We ask at which biaxial strain in the (001) plane the birefringence of BaTiO3 (P4mm) reaches -0.1910, within 0.0020, and answer this with PBE calculations in Quantum ESPRESSO. It should be kept in mind that the calculations were restricted to -0.75, 0, +0.75 and +1.5 %.

Starting at +0.75 %, the result is -0.2049.

That falls short of the target. To learn which way the value moves, a second run is made at +1.5 %, yielding -0.1907. With the result now inside the tolerance, the search ends. It required two runs in all.